# Setting the density of GeSnO4 (Cmmm) by strain along [001] under uniaxial stress

Calculations with PBEsol in VASP are used to locate the strain along [001] under uniaxial stress at which the density of GeSnO4 (Cmmm) equals 6.52 g/cm³ to within 0.01 g/cm³. Runs are available only at -3, -1.5, 0, +1.5 and +3 %.

A first calculation at -1.5 % yields 6.58 g/cm³. The current value is too high, and stretching a crystal usually lowers its density. This points to +1.5 % as the next setting. It gives 6.52 g/cm³. The search ends at +1.5 %, where the value of 6.52 g/cm³ is within tolerance.